To find the pressure at which KLaSn2O6 (P4/mmm) attains a band gap of 1.75 eV, within 0.04 eV, we performed a series of PBE calculations with the unnamed code. Since runs are possible only at 0, 2.5, 5, 7.5 and 10 GPa, the answer is restricted to these values.

The first calculation, at 0 GPa, gives 1.18 eV. The opening run used an extreme setting and fell short of the target. This left settings on only one side to test, so 2.5 GPa was tried next and yielded 1.37 eV.

The straight line defined by the last two results crosses the target at approximately 7.5 GPa, so the next run was made at 7.5 GPa, the nearest available setting. It yields 1.73 eV. This is close enough to the target of 1.75 eV to fall within the tolerance, which ended the search.